## Looking for the right volume per atom among crystals that contain indium

Among 10 crystals that contain indium, the aim is one with a volume per atom of 11.167 Å³, give or take 0.800 Å³. The volume per atom is calculated with PBEsol in Quantum ESPRESSO 7.5 for one candidate after another. The mean atomic mass of every candidate is already known and is listed below.

```
candidate,mean atomic mass (u)
GaIn3As3P (Pm),84
LiIn2Ir (Heusler),107
InB2PN2 (I-4m2),33
Al3InSbN3 (Pm),45
AlInBi2 (P3m1),140
K2InAs (P6_3/mmc),67
Al2GaInAs2P2 (Cm),56
AlInO3 (P6_3/mmc),38
InAu4Sb (R3),171
ScInN2 (Pmma),47
```

Among crystals that contain indium, a higher mean atomic mass has mostly gone together with a larger volume per atom in earlier results, and that pattern guides the search. The first candidate is GaIn3As3P, and its volume per atom comes out as 26.035 Å³. Above the target, then. Next in line is InB2PN2, chosen for its lower mean atomic mass of 33 u, and it gives 10.668 Å³. This crystal fits, and the search ends here.